How the volume per atom of LuH2 (fluorite) depends on biaxial strain in the (110) plane: status of the search

This part concerns LuH2 (fluorite). Using PBEsol calculations in the unnamed code, I search for the biaxial strain in the (110) plane at which its volume per atom is 10.381 Å³, give or take 0.020 Å³. Runs are possible only at -0.75, 0, +0.75 and +1.5 %, so the answer has to come from these settings.

I started at 0 %, which gives 10.157 Å³. The value so far was too low. Since stretching a crystal usually gives it more volume, I moved to +1.5 %, on the side this points to, and obtained 10.381 Å³. Since this is within the tolerance, no further runs were needed.